The elastic constant C11 of 9 crystals of space group P3m1 is to be calculated with PBE in the unnamed plane-wave code, one candidate at a time, until one meets 120 GPa within 6 GPa. Values of the volume per atom from earlier calculations are available for all candidates and appear in the table that follows.

```
candidate,volume per atom (Å³)
Mg4Si3SnN8,11.84
InBP2,18.38
AlBP2,16.14
Ca2CdHgS4,28.86
AlGa2SbAs2,25.87
GaBP2,16.04
ZnCuO2,11.99
Be3HgSeS3,17.80
HfSiC2,13.26
```

Since earlier results for crystals of space group P3m1 show a larger volume per atom mostly accompanying a lower elastic constant C11, the search among them relied on this tendency.

We begin with ZnCuO2, which gives 179 GPa.

Since the result lies above the target, we turn to a crystal with a larger volume per atom, namely AlBP2 (16.14 Å³), which yields 192 GPa.

The result for AlBP2 moved away from the target, against the rule of thumb, so the volume per atom is not all that counts. The search continues. With the result too high, the search moves to InBP2, whose volume per atom of 18.38 Å³ is larger, and obtains 118 GPa.

That places it within the tolerance, and the search concludes after three runs.